Matching a wanted maximum atomic spin moment among crystals that contain titanium

We look among 8 crystals that contain titanium for a maximum atomic spin moment of 2.117 μB, within 0.080 μB. The maximum atomic spin moment is computed for a single candidate at a time, using vdW-DF-cx in SIESTA. A separate method, PBE, was used earlier to relax the crystal structures. Past calculations have worked out the density of states near the Fermi level for each of these crystals. The table below collects them.

| candidate | DOS within 0.2 eV of the Fermi level (states/eV per atom) |
|---|---|
| HfTi2PbO6 (R32) | 0.47 |
| TiFe3O6 (R3) | 0.61 |
| BaHfTi2O6 (R32) | 0.38 |
| TiAlCoAg (P4mm) | 0.89 |
| TiAlCoIr (P4mm) | 0.84 |
| SrHfTi2O6 (R32) | 0.40 |
| TiAlCoNi (P4mm) | 0.96 |
| TiCrN2 (P3m1) | 0.67 |

A rule of thumb guides the next pick. In earlier results for crystals that contain titanium, those with a higher density of states near the Fermi level mostly have a smaller maximum atomic spin moment.

For TiAlCoNi, the first candidate, the maximum atomic spin moment is 0.000 μB. The result is below the target. We turn to a crystal with a lower density of states near the Fermi level: TiFe3O6, at 0.61 states/eV per atom. Its result is 3.553 μB. The result is above the target. We turn to a crystal with a higher density of states near the Fermi level: TiAlCoIr, at 0.84 states/eV per atom. Its result is 0.360 μB. Draw a straight line through the last two points. It reaches the target at a density of states near the Fermi level of roughly 0.71 states/eV per atom. TiCrN2, at 0.67 states/eV per atom, is the closest match left. It gives 2.062 μB. So the search has found its crystal. It took four runs.